## Finding the right density among crystals of space group P2/m that contain antimony

To find which of 9 crystals of space group P2/m that contain antimony has a density of 6.4 g/cm³ within 0.1 g/cm³, we run PBEsol calculations in VASP 6.6.1, one candidate at a time. Below we list the mean atomic mass, which is already available for all candidates.

```
candidate   mean atomic mass (u)
AlSbP2I2                    77.4
NaLaMg4Sb4                  74.6
SrTiZn4Sb4                  88.4
AlSbP2Br2                   61.7
SrZrZn4Sb4                  92.7
CaTiCd4Sb4                 102.5
AlSbP2Cl2                   46.9
Ti4Sb2AsP                   67.6
AlSbP2F2                    41.4
```

Looking at earlier results for crystals of space group P2/m that contain antimony, a higher mean atomic mass usually comes with a higher density. The search makes use of this.

1. The search opens with AlSbP2F2, and its density is 3.7 g/cm³.
2. That is too low, so we turn to a crystal with a higher mean atomic mass: AlSbP2I2, whose mean atomic mass is 77.4 u. It gives 4.9 g/cm³.
3. Too low, so a higher mean atomic mass is called for. The next choice is CaTiCd4Sb4, at 102.5 u, and it yields 6.6 g/cm³.
4. A linear estimate from the last two results points to a mean atomic mass near 99.5 u. The nearest remaining candidate is SrZrZn4Sb4, at 92.7 u, which yields 6.4 g/cm³.

This crystal fits the target of 6.4 g/cm³, which ends the search.